We look for the strain along [0001] under uniaxial stress that brings the transverse strain of AlAs (wurtzite) to 0.170 % (tolerance 0.030 %), calculating with rVV10 in Quantum ESPRESSO. The available settings are -2, -1, +1 and +2 %, and no others.

A first run at +1 % comes out at −0.172 %.

So far the result is too low. We know that a crystal that is stretched in one direction usually shrinks across it. That points to −2 %, which gives 0.367 %.

A straight line through the last two runs reaches the target at about −0.9 %. The nearest available setting is −1 %, which gives 0.178 %.

This meets the target, and we stop.